# Matching a wanted ionisation energy across films with (001) faces

Which of 12 films with (001) faces has an ionisation energy of 7.9 eV, within 0.2 eV? We calculate the ionisation energy for one candidate at a time, with HSE06@PBE in GPAW. We take the structures as relaxed with PBE. The table below shows the band gap for each candidate, taken from earlier calculations.

```json
[
  {"candidate": "GaBiO3(001)", "crystal structure": "C2/m", "film": "20.7 Å", "band gap (eV)": 2.988},
  {"candidate": "KF(001)", "crystal structure": "–", "film": "14 Å, K at the surface", "band gap (eV)": 7.112},
  {"candidate": "SrSnO3(001)", "crystal structure": "Pnma", "film": "5.8 Å", "band gap (eV)": 3.503},
  {"candidate": "KNa2AuO2(001)", "crystal structure": "Pnnm", "film": "7.9 Å", "band gap (eV)": 2.549},
  {"candidate": "Rb5H4Cl(001)", "crystal structure": "I4/mmm", "film": "12.4 Å", "band gap (eV)": 3.626},
  {"candidate": "MgSiO3(001)", "crystal structure": "Pnma", "film": "9.7 Å", "band gap (eV)": 5.187},
  {"candidate": "Na3AsS4(001)", "crystal structure": "P-42_1c", "film": "14.4 Å", "band gap (eV)": 2.799},
  {"candidate": "NaBiSe2(001)", "crystal structure": "Fd-3m", "film": "6.0 Å", "band gap (eV)": 2.305},
  {"candidate": "TaNO(001)", "crystal structure": "P2_1/c", "film": "5.2 Å", "band gap (eV)": 3.072},
  {"candidate": "RbF(001)", "crystal structure": "rock salt", "film": "14.4 Å", "band gap (eV)": 6.759},
  {"candidate": "Mg3Si3S2O7(001)", "crystal structure": "–", "film": "7 Å, S at the surface", "band gap (eV)": 2.874},
  {"candidate": "SiO2(001)", "crystal structure": "P4_32_12", "film": "5.3 Å", "band gap (eV)": 5.236}
]
```

Earlier data on films with (001) faces show a trend. Those with a larger band gap mostly also have a higher ionisation energy. We let this trend guide the search.

1. Rb5H4Cl(001) goes first. It gives 4.3 eV.
2. The result lies below the target. The next candidate needs a larger band gap. We take KF(001) (7.112 eV) and get 7.8 eV.

That matches the target of 7.9 eV, and we stop here after two runs.